**Searching films with (10-10) faces for a target ionisation energy**

Which of 9 films with (10-10) faces has an ionisation energy of 4.391 eV, within 0.070 eV? The ionisation energy is calculated with PBEsol in VASP, one candidate at a time. Table: band gap for each candidate, taken from earlier calculations.

| candidate | crystal structure | film | band gap (eV) |
|---|---|---|---|
| Ga5InN6(10-10) | P31m | 9.7 Å | 1.5 |
| ZnTe(10-10) | P6_3mc | 12.4 Å | 0.5 |
| CdS(10-10) | wurtzite | 7.2 Å | 1.6 |
| WTeO6(10-10) | R-3 | 4.4 Å | 1.1 |
| AlGa4N5(10-10) | – | 14 Å, Al at the surface | 1.7 |
| MgS(10-10) | wurtzite | 10.5 Å | 3.2 |
| Mg3ZnO4(10-10) | – | 12 Å, Zn at the surface | 2.1 |
| Ge3Sn(10-10) | P-3m1 | 3.6 Å, H-capped | 1.1 |
| CdTe(10-10) | P3_121 | 17.0 Å | 0.7 |

For films with (10-10) faces, earlier results link band gap and ionisation energy: where the band gap is larger, the ionisation energy is mostly higher. This trend guides the choice.

For the first candidate, Mg3ZnO4(10-10), the result is 5.836 eV. Too high, so we move to a smaller band gap. For WTeO6(10-10), with 1.1 eV, the result is 8.739 eV. Against the rule of thumb, WTeO6(10-10) moved the value away from the target. The band gap alone does not decide the outcome. A value that is too high calls for a smaller band gap, so ZnTe(10-10), whose band gap is 0.5 eV, is calculated next, giving 4.412 eV. This is the crystal sought. It was found after three runs.